To find a crystal with a work function of 3.8 eV (tolerance 0.1 eV) among 9 sheets that contain tantalum, we calculated candidates individually with r2SCAN+D3(BJ) in the unnamed plane-wave code. Earlier calculations provide the mean nearest-neighbour distance for every candidate, as given below.

| candidate | form | mean nearest-neighbour distance (Å) |
|---|---|---|
| Ta5Te2 | 2 layers | 2.8706 |
| HfTaNb2S8 | 2 layers | 2.4683 |
| TaWMoS6 | 2 layers | 2.4091 |
| TaMo4Se10 | 2 layers | 2.5282 |
| TaMo3Se8 | single layer | 2.5343 |
| ZrTaSn2Se8 | 2 layers | 2.6376 |
| TaS2 | 4 layers | 2.4660 |
| Hf3TaSe6S2 | single layer | 2.5831 |
| Ta3NbS8 | 2 layers | 2.4650 |

Earlier results for sheets that contain tantalum show that those with a larger mean nearest-neighbour distance mostly have a smaller work function, and this trend guided the choice of candidates. Starting with Hf3TaSe6S2, we obtain a work function of 5.0 eV. With the value above the target, we turned to Ta5Te2, whose mean nearest-neighbour distance is larger at 2.8706 Å, giving 3.8 eV. With this result within the tolerance, the crystal meets the target of 3.8 eV, and no further candidates were examined.